Goal: a minimum direct gap of 0.69 eV for Al4SbAs2P (Pm), within 0.01 eV, by choosing the strain along [001] under uniaxial stress. Method: PBEsol, run in GPAW 26.7.0. Runs are available only at 0, +0.8, +1.6 and +2.4 %.

At 0 %, the first run yields 0.72 eV. The search starts at the edge of the range of settings. That first value is already too high. So every remaining candidate lies on one side. Next comes +0.8 %. The result is 0.68 eV. That result is close enough to the target of 0.69 eV. The search stops here. An interpolation between runs places exactly 0.69 eV at about +0.600 %.